The question here is which strain along [111] under uniaxial stress sets the minimum direct gap of GaN (zinc blende) to 1.668 eV, within 0.005 eV, and we answer it with PBEsol calculations in ABINIT 10.8.3. Only the settings 0, +0.5, +1 and +1.5 % are open to calculation.

A first calculation at 0 % gives 1.706 eV. A first result above the target at the outermost setting leaves only one direction open. The search therefore turns to +0.5 % and finds 1.671 eV. This is close enough to the target of 1.668 eV, which ends the search after two runs.